Which thickness of a hydrogen-capped film with (111) faces gives Si (diamond) the electron affinity we want?

In this exercise, we look for the thickness of a hydrogen-capped film with (111) faces at which Si (diamond) has an electron affinity of 3.781 eV, to within 0.020 eV. The calculations use r2SCAN in VASP 6.6.1. Before these calculations, all structures were relaxed with PBE. The settings you can choose from are 6.3, 9.5, 12.6 and 15.8 Å, and nothing in between can be run.

We start at 6.3 Å and get 3.429 eV. With 12.6 Å, the next run gives 3.716 eV. This is the only direction left, because the first run used the last setting at one end of the range and its value was too low. We are closer now, but still short of the target. Going further to 15.8 Å gives 3.771 eV. This is within the tolerance, so the search ends here.